### Which of the films with (10-10) faces has the wanted surface energy

Target: a surface energy of 0.86 J/m², within 0.10 J/m². The candidates are 12 films with (10-10) faces. We run PET-OMAD-S calculations in UPET, one crystal after another. For each candidate, the mean nearest-neighbour distance is known from earlier calculations. The table lists these values.

| candidate | crystal structure | film | mean nearest-neighbour distance (Å) |
|---|---|---|---|
| YF3(10-10) | P-3m1 | 6.8 Å | 2.197 |
| TaMo3N4(10-10) | P-3m1 | 4.9 Å | 2.074 |
| InCuO2(10-10) | R-3m | 4.8 Å | 1.867 |
| MoSiC2(10-10) | P6_3mc | 5.4 Å | 1.854 |
| K(10-10) | P6_3/mmc | 16.3 Å | 4.619 |
| Zr3HfNb2C3N3(10-10) | P31m | 9.5 Å | 2.140 |
| CuSn(10-10) | NiAs type | 10.7 Å | 2.556 |
| Mg2Sc(10-10) | P6_3/mmc | 5.5 Å | 3.111 |
| HfTaC2(10-10) | R-3m | 4.6 Å | 2.086 |
| Pd2Ge(10-10) | P-62m | 11.6 Å | 2.492 |
| Ti3CN2(10-10) | P-3m1 | 5.2 Å | 1.928 |
| Hf2CN(10-10) | R-3m | 4.6 Å | 2.088 |

Earlier results for films with (10-10) faces show a trend. Those with a larger mean nearest-neighbour distance mostly have a lower surface energy. We use this to guide the choice. The first candidate is Ti3CN2(10-10). Its surface energy comes out as 3.50 J/m². Too high. We move to a larger mean nearest-neighbour distance and try CuSn(10-10) (2.556 Å). The result is 0.89 J/m². This crystal meets the target of 0.86 J/m² within the tolerance. We stop here, after two runs.